The workflow varies the biaxial strain in the (001) plane for Cu3SbS4 (I-42m). It stops when the calculated mean nearest-neighbour distance is within 0.0006 Å of 2.2923 Å. All runs use PBEsol in GPAW. Calculations are restricted to the settings -0.75, 0, +0.75 and +1.5 %.

The starting setting is +1.5 %. The calculated value there is 2.3003 Å.

The current value is too high. It is known that stretching a crystal usually moves its atoms apart. The search therefore moves to +0.75 %, which gives 2.2963 Å.

Fitting a straight line to the last two runs gives an estimate of 0.00 %. The run is made at 0 %, the nearest available setting. The result is 2.2925 Å.

This value lies within the tolerance. The search is complete after three runs.

The table that follows gives all runs in the sequence in which they were carried out.

| strain (%) | mean nearest-neighbour distance (Å) |
|---|---|
| 1.5 | 2.3003 |
| 0.75 | 2.2963 |
| 0 | 2.2925 |